This section follows a search through 8 crystals of space group I-4m2 for a band gap of 0.30 eV, with a tolerance of 0.04 eV, where each candidate was calculated in turn with PBEsol+D3(BJ) in GPAW. Each structure entered these calculations after a prior relaxation with PBE.

The following table gives the known mean atomic mass of each candidate.

```
candidate  mean atomic mass (u)
Ga2TlP3                      73
K5SrCaP3                     42
Ga2InBi3                    147
Ga2TlAs3                     95
AlGa2As2P                    58
Ga2TlSb3                    118
Zn2CdS3                      57
Ga3BiAs2                     95
```

Since earlier results for crystals of space group I-4m2 mostly pair a higher mean atomic mass with a smaller band gap, candidates were chosen with this in mind.

For Zn2CdS3, the first candidate, the calculated band gap is 1.43 eV.

The value is too high, which points to a crystal with a higher mean atomic mass, and Ga2TlSb3, whose mean atomic mass is 118 u, yields 0.00 eV.

As the result falls short of the target, Ga2TlAs3, with a lower mean atomic mass of 95 u, is calculated next and gives 0.00 eV.

To raise the value, the search moves to a lower mean atomic mass and takes Ga2TlP3 (73 u), which gives 0.32 eV.

This crystal meets the target within the tolerance and ends the search.